The pressure at which the mean nearest-neighbour distance of In2TeSe (P4/mmm) reaches 3.13 Å, within 0.01 Å, was determined by calculations with rev-vdW-DF2 in VASP. Calculations are restricted to the settings 0, 1.5, 3 and 6 GPa, and no others can be run.

A first run was made at 0 GPa and gave 3.19 Å. It is known that pressure usually brings the atoms closer together. With the current value too high, the search was therefore moved to 1.5 GPa, where 3.16 Å was found. The last two runs, joined by a straight line, reach the target at about 3.0 GPa. The run at 3 GPa, the nearest available setting, gave 3.14 Å. This agrees with the target of 3.13 Å within the tolerance. In total, three runs were made.

For reference, the runs are collected in the table below, in order of execution.

| pressure (GPa) | mean nearest-neighbour distance (Å) |
|---|---|
| 0 | 3.19 |
| 1.5 | 3.16 |
| 3 | 3.14 |